### Searching crystals of three elements for a target effective electron mass

Search among 9 crystals of three elements for an effective electron mass of 0.18 mₑ within 0.03 mₑ, calculating one candidate at a time with LDA in CP2K. Geometries come from an earlier relaxation with PBEsol.

The table gives the minimum direct gap of each candidate, taken from earlier calculations.

```
candidate  structure  minimum direct gap (eV)
LaScO3           R32                      3.9
Ge2Pb3Te5       R-3m                      0.6
Ti3N2O3       Cmc2_1                      1.8
MgZn3O4         P3m1                      1.0
Ga2InN3       Cmc2_1                      1.0
Ge3Sn3N8          Pm                      0.9
AlIn2N3           Cm                      0.6
InAlN2           R3m                      0.9
ZrTi3O8         C222                      2.1
```

Earlier results for crystals of three elements show that those with a larger minimum direct gap mostly have a larger effective electron mass. This guides the choice. Start with LaScO3. Its effective electron mass is 0.84 mₑ. The result is too high, so ZrTi3O8 follows, its minimum direct gap smaller at 2.1 eV. Result 0.60 mₑ. This is too high, so a crystal with a smaller minimum direct gap is taken next: MgZn3O4, whose minimum direct gap is 1.0 eV. It gives 0.19 mₑ. That meets the target. The search ends with this crystal after three runs.